**Searching crystals with the rock-salt structure for a target mean nearest-neighbour distance**

Which of 13 crystals with the rock-salt structure has a mean nearest-neighbour distance of 2.067 Å, within 0.040 Å? The mean nearest-neighbour distance is calculated with MS2 in GPAW, one candidate at a time. For guidance, the mean atomic mass of each candidate is given here.

| candidate | mean atomic mass (u) |
|---|---|
| NbC | 52.5 |
| AgI | 117.4 |
| AlN | 20.5 |
| ZrO | 53.6 |
| ZnO | 40.7 |
| InN | 64.4 |
| GeS | 52.3 |
| ZnTe | 96.5 |
| BN | 12.4 |
| KI | 83.0 |
| SnAs | 96.8 |
| GaN | 41.9 |
| PbSe | 143.1 |

The choice draws on earlier results for crystals with the rock-salt structure: there, a higher mean atomic mass usually comes with a larger mean nearest-neighbour distance.

Candidate one is ZnTe, at 2.816 Å. Above the target. Next is ZnO, whose mean atomic mass is lower at 40.7 u, giving 2.136 Å. Too high, so the search moves to a lower mean atomic mass and takes AlN (20.5 u), which yields 2.022 Å. The search closes here. From the results and the rule used to pick candidates, the wanted mean atomic mass lies between 20.5 u and 40.7 u, and none of the untried crystals has a value in that range. Closest so far: AlN, with 2.022 Å.